**Finding a crystal with a chosen elastic constant C44 among crystals that contain copper**

Among 13 crystals that contain copper, one with an elastic constant C44 of 20 GPa is sought. The tolerance is 1 GPa. Calculations run one by one with UPET and PET-MAD-S 1.6+D3(BJ). Earlier calculations provide the formation energy for all candidates. The table gives them.

| candidate | structure | formation energy (eV/atom) |
|---|---|---|
| AlCuTe2 | P3m1 | -0.320 |
| CuBiSbCl | P3m1 | -0.218 |
| GaCuTeS | R3m | -0.469 |
| Zn2GaCuS4 | I-42m | -0.913 |
| Cu2AgPSe4 | I-42m | -0.184 |
| GaCd2CuS4 | I-42m | -0.794 |
| GaCu2BSe4 | I-4 | -0.371 |
| Be2GaCuS4 | I-42m | -1.021 |
| GaCuSe2 | I-42d | -0.562 |
| AlCuTeS | P-4 | -0.658 |
| CdCu2SiSe4 | I-42m | -0.460 |
| Cu2HgSiS4 | I-42m | -0.557 |
| CuBiPCl | P3m1 | -0.298 |

Earlier results for crystals that contain copper show a trend. Those with a higher formation energy mostly have a lower elastic constant C44. This guides the choice of candidate.

The first candidate is CuBiPCl. Its elastic constant C44 comes out as 8 GPa.

The target is higher. Hence GaCuTeS is tried, whose formation energy is lower at -0.469 eV/atom. Its value is 20 GPa.

This is the crystal sought. The search stops after two runs.